At which biaxial strain in the (001) plane does the density of LaP (rock salt) reach 5.13 g/cm³, within 0.02 g/cm³? Calculations with PET-OMat-S in UPET answer this. The data set covers -2.4, -1.2, 0, +1.2 and +2.4 % and no other settings.

At +1.2 %, the first run gives 4.99 g/cm³. The current value is too low. The next setting is -1.2 %, because stretching a crystal usually lowers its density. The result is 5.19 g/cm³. A linear estimate from the last two runs gives about -0.5 %. We run at the nearest setting, 0 %, and get 5.09 g/cm³. No setting meets the target. -1.2 % and 0 % are neighbours, and the target of 5.13 g/cm³ lies between their results. Neither result is within the tolerance. The closest is 0 %, with 5.09 g/cm³. A straight line between the two results reaches 5.13 g/cm³ at about -0.5 %.